### Search among crystals of space group P3m1 that contain tin for a target c-axis Drude plasma energy

Using the unnamed code and PBEsol, the c-axis Drude plasma energy is calculated for candidates from a set of 9 crystals of space group P3m1 that contain tin, one at a time, until a value within 0.060 eV of 4.932 eV is found.

Earlier calculations give the following values of Fermi velocity for the candidates.

| candidate | mean Fermi velocity (×10⁵ m/s) |
|---|---|
| InAuPtSn | 8.848 |
| InAu2Sn | 10.019 |
| AgPdSnSb | 8.541 |
| NiAuSnSb | 7.289 |
| AuPd2Sn | 5.247 |
| InCuAuSn | 10.662 |
| AuPdSnSb | 8.652 |
| InNiAuSn | 7.635 |
| CuPdSnSb | 9.120 |

Selection rule, valid for crystals of space group P3m1 that contain tin: a higher Fermi velocity mostly indicates a higher c-axis Drude plasma energy, according to earlier results. Candidate 1: InAu2Sn. Calculated c-axis Drude plasma energy: 7.953 eV. Above target. Selecting a lower Fermi velocity: AuPd2Sn, Fermi velocity 5.247 ×10⁵ m/s, result 4.899 eV. This crystal is the one sought, and the search ends.